Using PBEsol in VASP, calculate the refractive index at 589 nm of 12 crystals that contain magnesium one by one until one comes to 2.9 within 0.1. Earlier calculations already give the band gap of every candidate. Listed below.

<table>
<tr><th>candidate</th><th>structure</th><th>band gap (eV)</th></tr>
<tr><td>Mg3BeGe4P8</td><td>C2</td><td>0.961</td></tr>
<tr><td>Mg2GaAgS4</td><td>I-42m</td><td>2.059</td></tr>
<tr><td>MgSiP2</td><td>I-42d</td><td>1.146</td></tr>
<tr><td>MgAs4</td><td>P2_1/c</td><td>0.000</td></tr>
<tr><td>Mg2AsP7</td><td>P1</td><td>0.254</td></tr>
<tr><td>MgSiO3</td><td>R-3</td><td>6.020</td></tr>
<tr><td>Mg2PN3</td><td>Cmc2_1</td><td>3.618</td></tr>
<tr><td>Mg3ZnSe4</td><td>P-43m</td><td>2.081</td></tr>
<tr><td>Mg4Se3O</td><td>Pm-3m</td><td>1.456</td></tr>
<tr><td>Mg2SiSnAs4</td><td>I-4</td><td>1.024</td></tr>
<tr><td>Mg5HgSe2S4</td><td>P3m1</td><td>1.206</td></tr>
<tr><td>MgSe</td><td>rock salt</td><td>1.766</td></tr>
</table>

Within crystals that contain magnesium, earlier results suggest that a larger band gap mostly means a lower refractive index at 589 nm. Candidates picked with that in mind.

1. Run 1: Mg3BeGe4P8, with a refractive index at 589 nm of 4.1.
2. Too high, so next a crystal with a larger band gap: Mg3ZnSe4 (band gap 2.081 eV), which gives 2.7.
3. From a linear estimate the target should lie at a band gap of about 1.921 eV. The nearest candidate still untried is Mg2GaAgS4, at 2.059 eV, which gives 2.7.
4. Going to a smaller band gap because the value is too low: MgSe, band gap 1.766 eV, result 2.9.

This crystal meets the target of 2.9. Search ended after four runs.